For Ta2W3CN4 (P-6m2), a mean nearest-neighbour distance of 2.1648 Å is targeted, with a tolerance of 0.0020 Å. The biaxial strain in the (11-20) plane is varied, and each setting is calculated with PET-OMat-S in UPET 0.3.1. Only the settings -2, -1, 0, +1 and +2 % are accessible in the calculations.

The first run, at 0 %, gives 2.1918 Å. It is known that stretching a crystal usually moves its atoms apart. With the current value too high, this fixes the side on which the next setting lies. The run at -2 % gave 2.1656 Å. The target was 2.1648 Å, and this result lies within the tolerance. The search therefore ends.